# TaCrO4 (Cmmm): dependence of the volume per atom on biaxial strain in the (001) plane

Calculations with MACE-MPA-0 in MACE were used to find the biaxial strain in the (001) plane that brings the volume per atom of TaCrO4 (Cmmm) to 10.968 Å³ within 0.020 Å³. Calculations are available only at -3, -2, -1 and 0 %.

A first run was made at 0 %. It gives 11.268 Å³. Because stretching a crystal usually gives it more volume and the present value is too high, setting -2 % was taken next. It gave 10.969 Å³. The result agrees with the target of 10.968 Å³ within the tolerance, so no further runs were made.